## Target band gap for CdSnO2 (P4mm): a search over pressure

Using GPAW with HSE06@PBE, the search determines the pressure at which the band gap of CdSnO2 (P4mm) equals 0.830 eV, within a tolerance of 0.020 eV. These calculations start from structures relaxed in a preceding step with r2SCAN+rVV10. Runs are possible only at the following settings: 0, 1.5, 3 and 4.5 GPa.

The first run, at 0 GPa, gives 0.993 eV.

With the starting setting at the edge of what is available and its result above the target, the search can only proceed in one direction. It moves to 3 GPa, where the calculation returns 0.787 eV.

With the target enclosed by the runs at 0 GPa and 3 GPa, a setting in between, 1.5 GPa, is chosen next. It gives 0.870 eV.

The search ends without a setting that satisfies the tolerance. Its best result comes from 1.5 GPa, at 0.870 eV. Since the target of 0.830 eV falls between the values for the adjacent settings 1.5 GPa and 3 GPa, a linear estimate between them puts the matching setting near 2.2 GPa.